**Pressure required for a target band gap in AuCl3 (P2_1/c)**

Task: find the pressure at which the band gap of AuCl3 (P2_1/c) reaches 1.32 eV, within 0.01 eV. Calculations with r2SCAN+D3(BJ) in VASP answer this. The available settings are limited to 0, 2, 4 and 8 GPa. No other values can be run.

Run 1 is at 2 GPa: 1.36 eV. This is too high, and one run does not show which direction lowers it. A second run at 8 GPa gives 1.20 eV. A linear estimate from the last two runs puts the target at about 3.5 GPa. The run at 4 GPa, the closest setting, gives 1.32 eV. That meets the target within the tolerance. The search stops here after three runs.

For reference, the runs described above are tabulated below in chronological order.

\begin{tabular}{lr}
\hline
pressure (GPa) & band gap (eV) \\
\hline
2 & 1.36 \\
8 & 1.20 \\
4 & 1.32 \\
\hline
\end{tabular}